## Which of the crystals that contain germanium has the minimum direct gap we want

Goal: find, among 14 crystals that contain germanium, a crystal with a minimum direct gap of 7.496 eV, within 0.200 eV. We run PBE0@PBE in GPAW 26.7.0 on one candidate at a time. For the structures, we started from ones relaxed with PBEsol.

We already have the mean atomic mass for every candidate, listed below.

```
candidate	structure	mean atomic mass (u)
Ge2SnTe2Se	P3m1	99.7
MgGeN2	R3m	31.2
SiGeSnN4	Pm	39.4
MgGeO3	Cmcm	29.0
HfSiGe2O8	Pm	40.0
SiGeS4	I-4	38.2
CdGeN2	R-3m	53.3
GeC	P6_3mc	42.3
SiGe	Pmma	50.4
Si3GeO8	P3	23.7
La2MgGeO6	P4/mmm	47.1
SrGaGeH	P3m1	57.7
HfZn2GeO6	R3	47.8
Ge2CO6	C222	28.1
```

For crystals that contain germanium, a higher mean atomic mass has mostly gone with a smaller minimum direct gap in earlier results, so that's a useful guide here.

First up is CdGeN2: 2.566 eV.

Too low. Next is Si3GeO8, whose mean atomic mass is lower at 23.7 u, and it gives 7.464 eV.

That matches the target of 7.496 eV within the tolerance, so this crystal is the one we wanted.